# Determination of the biaxial strain in the (001) plane at which RuB2 (Pmmn) attains a target maximum zone-centre phonon frequency without LO shift

The biaxial strain in the (001) plane at which the maximum zone-centre phonon frequency without LO shift of RuB2 (Pmmn) reaches 801 cm⁻¹, within 4 cm⁻¹, was sought by calculations at the r2SCAN level with the unnamed plane-wave code. Runs are available at 0, +0.8, +1.6 and +2.4 % only.

The first run, at 0 %, gave 828 cm⁻¹. A value above the target was obtained in the first run, which used a setting at one end of the range. The search is therefore continued on the one remaining side, with +1.6 %. The result is 774 cm⁻¹. The last two results, joined by a straight line, place the target at about +0.80 %. At +0.8 %, the nearest setting available, 801 cm⁻¹ was obtained. The tolerance is met, and the search is concluded with three runs in total.